### Search among films that contain sulfur for a given electron affinity

For 10 films that contain sulfur, the aim is to find one with an electron affinity of 4.56 eV (tolerance 0.05 eV). The electron affinity was obtained one candidate at a time, using HSE06@PBE in GPAW. All structures were relaxed with PBEsol before these calculations were carried out. The following table lists the previously calculated band gap of each candidate.

\begin{tabular}{lrrr}
\hline
candidate & crystal structure & film & band gap (eV) \\
\hline
Cd2SeS(010) & Pmc2\_1 & 21.9 Å & 1.794 \\
GaInS3(10-10) & R32 & 3.7 Å & 2.963 \\
LiGaS2(10-10) & P-3m1 & 15.3 Å & 2.267 \\
KNa2SbS4(001) & I-42m & 3.9 Å & 3.536 \\
SnS2(110) & I-42d & 12.2 Å & 2.582 \\
Ca3Mo3S4O8(001) & – & 8 Å, S at the surface & 2.903 \\
Pb3TeSeS(110) & I4mm & 9.3 Å & 1.106 \\
CdZnS2(11-20) & – & 8 Å, S at the surface & 3.212 \\
KCSN(010) & Pbcm & 13.1 Å & 5.292 \\
HfSnS4(110) & Imma & 10.2 Å & 1.977 \\
\hline
\end{tabular}

For films that contain sulfur, earlier results show that a larger band gap mostly goes with a smaller electron affinity. This was used to guide the choice. For KNa2SbS4(001), taken as the first candidate, 3.46 eV is obtained. The value is too low. A candidate with a smaller band gap, LiGaS2(10-10) at 2.267 eV, was calculated next and yields 4.59 eV. With the target of 4.56 eV matched within tolerance, the search ends at this crystal after two runs.